Adjustment of biaxial strain in the (001) plane to reach a specified mean nearest-neighbour distance for LiCl (rock salt)

A target mean nearest-neighbour distance of 2.50 Å for LiCl (rock salt), within 0.01 Å, is approached by varying the biaxial strain in the (001) plane, with each run computed using PBEsol in GPAW. Calculations were restricted to 0, +1.2, +2.4 and +3.6 %.

At 0 %, a value of 2.54 Å is obtained.

The value from the first run at an extreme setting was found to be too high, which left settings on one side only. +2.4 % was taken next and gave 2.50 Å.

The result falls within the tolerance, and the search was terminated at this point.